Finding the biaxial strain in the (0001) plane that gives TaBiSe4 (P-6m2) the wanted in-plane stress

For TaBiSe4 (P-6m2), we look for the biaxial strain in the (0001) plane at which the in-plane stress comes to -4.04 GPa, allowing 0.40 GPa either way. We use PBE+D3(BJ) in GPAW 26.7.0 for each calculation. One practical point before we go on: calculations can be done only at -3, -1.5, +1.5 and +3 %.

For a start, we try +1.5 %, which gives 1.76 GPa. The value so far is too high. Since more stretching needs more tensile stress, the next run uses -1.5 %, and it gives -1.93 GPa.

A straight line through the last two runs reaches the target at about -3.2 %. The nearest setting available is -3 %, and it gives -3.81 GPa. This result is within the tolerance, and we are done after three runs.